At what strain along [100] under uniaxial stress does Al2CuRu (Cmme) have a uniaxial stress of 5.0 GPa, within 0.7 GPa? r2SCAN runs in VASP 6.6.1 are used to find out. At -2.4, -1.2, +1.2 and +2.4 % a run is possible, and at no other setting.

The first run, at +2.4 %, gives 7.1 GPa. The value so far is too high. Since more stretching needs more tensile stress, the next setting is +1.2 %. It gives 3.7 GPa. The search ends without a match. Between the neighbouring settings +1.2 % and +2.4 % the target of 5.0 GPa is crossed, yet both results miss the tolerance. +1.2 % comes closest, at 3.7 GPa. Linear interpolation puts the target near +1.7 %.